### Screening crystals of space group F-43m for a target elastic constant C12

To find which of 12 crystals of space group F-43m reaches an elastic constant C12 of 100.68 GPa, to within 5.00 GPa, the candidates go through PET-OMat-S calculations in UPET one at a time. From earlier calculations, the volume per atom of each candidate is already known:

```
candidate,volume per atom (Å³)
GaFe4S8,16.485
LiInCuAu,15.938
CoW2Si,13.960
ErNi4Re,13.483
LiLu4InS8,24.001
TiCoNiMo,12.963
LiGaCuAu,14.474
TaMnAlNi,13.389
CsRbSnCl6,33.195
KNbCdWO6,13.161
LiAlCuAu,14.139
SrZrPt4,18.891
```

Within crystals of space group F-43m, earlier results link a larger volume per atom to a lower elastic constant C12 in most cases. That link steers the choice.

The first candidate is TaMnAlNi, with an elastic constant C12 of 168.98 GPa. That is too high, so the next candidate should have a larger volume per atom: GaFe4S8, at 16.485 Å³. It gives 39.99 GPa. If the last two results are joined by a straight line, the target falls at a volume per atom of roughly 15.028 Å³. Of the remaining crystals, LiGaCuAu (14.474 Å³) is nearest, and it yields 85.68 GPa. A linear estimate from the last two results points to a volume per atom near 13.814 Å³. The closest remaining candidate is CoW2Si, with 13.960 Å³, and its result is 219.53 GPa. The value is above the target, so the next choice is LiAlCuAu, with a larger volume per atom of 14.139 Å³, and it gives 95.78 GPa. This crystal meets the target, and the search stops here.